We want to find, among 12 crystals that contain sulfur, one whose effective hole mass is 0.839 mₑ to within 0.080 mₑ. Each candidate is calculated in turn with MS2 in GPAW 26.7.0.

From previous calculations we already know the minimum direct gap of each candidate. These values are listed here.

```json
[
  {"candidate": "TiPbSO2", "structure": "P4/mmm", "minimum direct gap (eV)": 0.367},
  {"candidate": "Li2ScBiS4", "structure": "C2/m", "minimum direct gap (eV)": 2.095},
  {"candidate": "Ga4SeC2S", "structure": "I-4", "minimum direct gap (eV)": 1.667},
  {"candidate": "Cs2AlGaS4", "structure": "C2", "minimum direct gap (eV)": 3.776},
  {"candidate": "MgIn2S4", "structure": "spinel", "minimum direct gap (eV)": 2.259},
  {"candidate": "GaCuS2", "structure": "P6_3/mmc", "minimum direct gap (eV)": 0.926},
  {"candidate": "MgZnSeS", "structure": "P3m1", "minimum direct gap (eV)": 2.217},
  {"candidate": "Li2YScS4", "structure": "C2/m", "minimum direct gap (eV)": 2.335},
  {"candidate": "ZnCdSeS", "structure": "R3m", "minimum direct gap (eV)": 1.483},
  {"candidate": "Li2ScAsS4", "structure": "C2/m", "minimum direct gap (eV)": 2.118},
  {"candidate": "CsLi3S2", "structure": "P-3m1", "minimum direct gap (eV)": 3.300},
  {"candidate": "Cd4TeSeS2", "structure": "Cm", "minimum direct gap (eV)": 0.782}
]
```

For crystals that contain sulfur, earlier results suggest that the minimum direct gap and the effective hole mass mostly rise together, so those with a larger minimum direct gap tend to have a larger effective hole mass. This guides the choice.

The first candidate is ZnCdSeS, and its effective hole mass comes out as 0.298 mₑ.

Below target. A candidate with a larger minimum direct gap is taken: Li2ScAsS4, minimum direct gap = 2.118 eV, giving 0.715 mₑ.

The linear estimate from the last two results is a minimum direct gap of about 2.307 eV, so we take Li2YScS4, whose minimum direct gap of 2.335 eV is nearest among those left. It gives 0.839 mₑ.

This crystal therefore fulfils the search, which ends after three runs.